Among 11 crystals that contain magnesium, one with a maximum zone-centre phonon frequency without LO shift of 338 cm⁻¹ (tolerance 4 cm⁻¹) is sought. Each candidate is calculated separately, PET-OMat-S+D3(BJ) in UPET 0.3.1.

The mean atomic mass is already known for every candidate:

```
candidate,mean atomic mass (u)
CaMgAsI (Pmm2),66.6
NaLaMg4Sb4 (P2/m),74.6
MgZn3Hg2Se6 (P31m),91.3
MgZnCl4 (C2/m),38.6
MgZn3Pb2Se6 (P31m),92.4
MgZnSe2 (P6_3mc),61.9
MgCdSn2P4 (I-4),62.3
MgGa2Se4 (R-3m),68.5
CaMgSi (Pnma),30.8
MgZnTe2 (P3m1),86.2
Mg5TeSe2S2 (R3m),47.1
```

In earlier results for crystals that contain magnesium, mean atomic mass and maximum zone-centre phonon frequency without LO shift mostly move in opposite directions: a higher mean atomic mass goes with a lower maximum zone-centre phonon frequency without LO shift. The next candidate is chosen on that basis. The first candidate is MgZn3Pb2Se6. Its maximum zone-centre phonon frequency without LO shift comes out as 287 cm⁻¹. Too low, so a crystal with a lower mean atomic mass is next: CaMgAsI (mean atomic mass 66.6 u). It gives 341 cm⁻¹. The result is close enough to 338 cm⁻¹, and the search ends with this crystal.